Calculations with SevenNet 0.13.0, using SevenNet-l3i5+D3(BJ), are employed to determine the biaxial strain in the (0001) plane at which the volume per atom of W2Mo2SeS7 (P3m1) equals 17.2 Å³ to within 0.1 Å³. Calculations are, however, available only at -2, -1, 0, +1 and +2 %, so the answer must be drawn from these settings alone.

At 0 %, the calculation yields 17.7 Å³.

It is known that stretching a crystal usually gives it more volume. As the result obtained so far is too high, the search moves accordingly to -1 %, where the value is 17.5 Å³.

Taking the last two results to lie on a straight line gives an estimate of about -2.5 %, and the run is made at the nearest available setting, -2 %. It gives 17.2 Å³.

This falls within the tolerance, and the search concludes after three runs.

The calculations just described are summarised, run by run and in the order performed, in the following table.

| strain (%) | volume per atom (Å³) |
|---|---|
| 0 | 17.7 |
| -1 | 17.5 |
| -2 | 17.2 |